Which share of O replaced by N gives AlGaO3 (Cm) the wanted lattice parameter b

This search looks for the share of O replaced by N that gives AlGaO3 (Cm) a lattice parameter b of 3.0179 Å, within 0.0010 Å. Each run is a calculation with PBE in VASP 6.6.1. The calculations could be run only at 0, 5.56, 8.33 and 16.67 %.

The search begins at 0 %, which gives 3.0114 Å. The first run sat at one end of the range of settings, and its result came out too low. That leaves settings on one side only. The next run, at 5.56 %, gives 3.0173 Å. The value falls within the tolerance. With two runs, the search is complete.